The aim is to determine at which strain along [001] under uniaxial stress the uniaxial stress of Hf3TiNb2N6 (C2/m) reaches -5.77 GPa, within 1.00 GPa. This is addressed with calculations at the r2SCAN level in VASP. Calculations are available only at -3, -1.5, +1.5 and +3 %.

A first calculation at +1.5 % yields 5.33 GPa. So far the result is too high. It is known that more stretching needs more tensile stress. The search therefore moves to -3 %, and the result there is -12.18 GPa. The last two results, joined by a straight line, point to about -1.4 %. The nearest available setting is used, at -1.5 %, and gives -5.92 GPa. The result meets the target of -5.77 GPa within the tolerance, so the search stops after three runs.